Exercise: find the biaxial strain in the (010) plane for which the density of LiFePd2O4 (C2/m) equals 6.05 g/cm³ to within 0.02 g/cm³. We use PET-OMat-S, as implemented in UPET. The calculations are limited to the settings 0, +1, +2 and +3 %.

The first run is at 0 %. It gives 6.25 g/cm³. We have a value that is too high. It is known that stretching a crystal usually lowers its density. That points the search toward +2 %. With +2 % we obtain 6.10 g/cm³. We draw a straight line through the last two results. It meets the target near +2.7 %. We run at +3 %, the closest setting, and get 6.02 g/cm³. We cannot hit 6.05 g/cm³ with any available setting. The two neighbours +2 % and +3 % bracket it, but both fall outside the tolerance. The closer one is +3 %, which gives 6.02 g/cm³. By linear interpolation, the target corresponds to about +2.6 %.